A search over the pressure for the band gap of NaCl (rock salt)

This section determines the pressure for which NaCl (rock salt) attains a band gap of 7.02 eV, to within 0.04 eV, using HSE06@PBE calculations in GPAW. The crystal structures used here had been relaxed beforehand with PBEsol. It should be kept in mind that the runs are restricted to the settings 0, 2, 4 and 6 GPa.

At 0 GPa, the first run gives a value of 6.49 eV. With the first run at an extreme setting and its value too low, all remaining choices lay on one side. Of these, 2 GPa was taken next. Its result was 6.78 eV. The last two runs define a straight line that crosses the target at about 3.7 GPa. Of the available settings, 4 GPa is closest, and it yields 7.03 eV. The value now agrees with the target of 7.02 eV within the tolerance, and the search is complete after three runs.

All runs described in this section appear in the following table, listed in the sequence in which they were made.

| pressure (GPa) | band gap (eV) |
|---|---|
| 0 | 6.49 |
| 2 | 6.78 |
| 4 | 7.03 |